The search is among 12 crystals of space group I-4m2. The target is an elastic constant C33 of 42.31 GPa, within 8.00 GPa. Calculations are made singly, with PBE in GPAW 26.7.0. The volume per atom of each candidate is known from earlier calculations. The values are listed below.

\begin{tabular}{lr}
\hline
candidate & volume per atom (Å³) \\
\hline
In2BP3 & 20.7 \\
AlIn2As3 & 27.3 \\
HfGeO4 & 12.7 \\
MgCd2Te3 & 35.4 \\
Al2InAs2N & 19.6 \\
SiGeO4 & 9.9 \\
ZnCd2Te3 & 33.6 \\
Al2GaAsP2 & 21.9 \\
ZnCd2Se3 & 27.4 \\
ZrGeO4 & 12.7 \\
BaCuRuAs2 & 21.7 \\
Ga3SbP2 & 23.9 \\
\hline
\end{tabular}

The choice is guided by earlier results for crystals of space group I-4m2. In these, a larger volume per atom mostly went with a lower elastic constant C33.

1. First, Al2GaAsP2 is calculated. The result is 117.55 GPa.
2. Too high a value is found. Next comes ZnCd2Se3, whose volume per atom is larger, at 27.4 Å³. The result is 65.08 GPa.
3. This is too high. So a crystal with a larger volume per atom is taken next: ZnCd2Te3, with 33.6 Å³. It gives 52.24 GPa.
4. The result is too high. A larger volume per atom is therefore sought. MgCd2Te3 is chosen (35.4 Å³), and it gives 45.19 GPa.

This crystal is accordingly the one looked for, and no further crystals are examined.